Search over biaxial strain in the (11-20) plane for Si (P6_3/mmc). Target mean nearest-neighbour distance: 2.3141 Å within 0.0020 Å. Each run is a SCC-DFTB calculation in DFTB+ 25.1. The available settings are -3.6, -2.4, -1.2 and 0 %. No others can be run.

Run 1, at 0 %: 2.3635 Å.
The result is too high. From physics, stretching a crystal usually moves its atoms apart. That points to −1.2 % as the next setting. −1.2 % gives 2.3460 Å.
The last two points on a straight line give about −3.4 % for the target. The run goes to −3.6 %, the nearest option, and gives 2.3136 Å.
This lies within the tolerance. The search ends.